I ask at which strain along [111] under uniaxial stress the uniaxial stress of CaIn (CsCl type) reaches -1.019 GPa, within 0.200 GPa, and answer it with PET-MAD-S 1.6 calculations in UPET. For this question I am restricted to runs at -2, -1, +1 and +2 %.

A first calculation at +1 % yields 0.825 GPa. So far the result is too high. It is known that more stretching needs more tensile stress. This points me to -1 %, and that run gives -0.897 GPa. So -1 % is the answer, with -0.897 GPa, reached in two runs.